At which pressure does the change in volume per atom of Mg3Zn2Cd3S8 (C2/m) reach -3.6 %, within 0.2 %? Calculations with PET-OMat-S in UPET are used to find out. For this, the options are 1.5, 3, 4.5 and 6 GPa, with nothing outside that list.

First up is 4.5 GPa, giving -5.3 %. This is too low, and the right direction is not yet known. At 6 GPa, the second run gives -6.8 %. The last two runs, joined by a straight line, suggest about 2.8 GPa. At 3 GPa, the nearest setting on offer, the result is -3.7 %. This is close enough to -3.6 %, and the search ends.

The table below lists every run described above, in the order in which it was made.

| pressure (GPa) | change in volume (%) |
|---|---|
| 4.5 | -5.3 |
| 6 | -6.8 |
| 3 | -3.7 |